# Finding the pressure that gives SrHfO3 (cubic perovskite) a chosen maximum zone-centre phonon frequency without LO shift

This section looks for the pressure at which the maximum zone-centre phonon frequency without LO shift of SrHfO3 (cubic perovskite) comes to 601.5 cm⁻¹ (to within 3.0 cm⁻¹). The calculations use PBE in SIESTA. Runs are possible at 0, 2, 4 and 8 GPa and at no other settings.

A first calculation at 2 GPa yields 589.8 cm⁻¹. This is below the target. With only one result, the direction is not yet known, so a second run at 4 GPa is needed. It yields 602.0 cm⁻¹. That is close enough to the target to count, and the search ends here. An interpolation between the runs puts the point of exactly 601.5 cm⁻¹ at roughly 3.92 GPa.